This section describes a search among 10 crystals of space group P6_3/mcm that contain silicon for a formation energy of -0.847 eV/atom, allowing 0.010 eV/atom. Candidates are calculated one at a time with PBEsol in GPAW. The following table gives the volume per atom for each candidate. All values come from earlier calculations.

| candidate | volume per atom (Å³) |
|---|---|
| Zr3W2Si3 | 16.6 |
| Hf3Ti2Si3 | 16.7 |
| Ti2Nb3Si3 | 15.3 |
| Zr3Ti2Si3 | 17.1 |
| Y5Si3 | 23.8 |
| Hf3W2Si3 | 16.3 |
| Ti3W2Si3 | 14.9 |
| Nb3W2Si3 | 15.3 |
| Zr3Mo2Si3 | 16.6 |
| Zr3Ta2Si3 | 17.5 |

Among crystals of space group P6_3/mcm that contain silicon, a larger volume per atom mostly goes with a lower formation energy, as earlier results show. This tells us which candidates to try first. For Zr3W2Si3, the first candidate, the calculation yields -0.710 eV/atom. To bring the value down, the next candidate is Zr3Ta2Si3, with a larger volume per atom, namely 17.5 Å³. Its result is -0.840 eV/atom. This crystal therefore meets the target of -0.847 eV/atom within the tolerance, and the search ends after two runs.